### Search for a target volume per atom among crystals that contain niobium

Among 14 crystals that contain niobium, one with a volume per atom of 14.858 Å³ within 0.300 Å³ is sought. Candidates are calculated one after another using PET-OMat-S in UPET 0.3.1.

The mean atomic mass of each candidate is already known and is listed below.

```
candidate	structure	mean atomic mass (u)
HfNb2O6	P4_2/mnm	51.1
TaNb2	Fmmm	122.3
NaNbN2	R-3m	36.0
TaNb3P4	C2	72.9
TaNbAl6	P4/mmm	54.5
TaNbW2Si5	Cm	86.9
NbMo3	Fm-3m	95.2
Sr2NbFeO6	P4/mmm	42.0
NbTe4	P4/mcc	120.7
Ta2NbGe3	P-3m1	112.1
NbAl10Co	R-3	35.1
Nb3Mo3CN5	P4mm	54.1
TiNbCN	I4_1md	41.7
NbWMo2	C2/m	117.2
```

Earlier calculations on crystals that contain niobium indicate that mean atomic mass and volume per atom mostly rise together: a higher mean atomic mass usually accompanies a larger volume per atom. The candidates are chosen accordingly.

The initial calculation, for Ta2NbGe3, yields 18.314 Å³.

Since the result is too high, TaNbW2Si5 is chosen next for its lower mean atomic mass (86.9 u). Its calculation yields 15.037 Å³.

This crystal thus meets the target of 14.858 Å³ within the tolerance and ends the search after two runs.